Screening crystals that contain antimony for a target transverse speed of sound

This workflow searches 8 crystals that contain antimony for one whose transverse speed of sound equals 2.802 km/s to within 0.030 km/s, calculating candidates one after another with PET-MAD-S 1.6 in UPET 0.3.1.

The following table lists the known mean atomic mass of each candidate.

<table>
<tr><th>candidate</th><th>structure</th><th>mean atomic mass (u)</th></tr>
<tr><td>AlInSbN</td><td>Cm</td><td>69.4</td></tr>
<tr><td>Al5Ga3Sb4As4</td><td>Cm</td><td>70.7</td></tr>
<tr><td>AlIn5SbAs3P2</td><td>Cm</td><td>84.1</td></tr>
<tr><td>Al4Sb2AsP</td><td>P3m1</td><td>57.2</td></tr>
<tr><td>InSb</td><td>R-3m</td><td>118.3</td></tr>
<tr><td>In8SbAs6P</td><td>Cm</td><td>95.1</td></tr>
<tr><td>Al3Sb2As</td><td>I-4m2</td><td>66.6</td></tr>
<tr><td>GaIn5SbP5</td><td>Pmm2</td><td>76.7</td></tr>
</table>

In earlier results for crystals that contain antimony, crystals whose mean atomic mass is higher mostly have a transverse speed of sound that is lower, which serves as a guide for the selection.

1. The first calculation, for Al5Ga3Sb4As4, yields 2.680 km/s.
2. Since the result lies below the target, a crystal with a lower mean atomic mass is taken next: Al3Sb2As, at 66.6 u, which gives 2.805 km/s.

With this value the crystal meets the requirement, and no further candidates need to be calculated.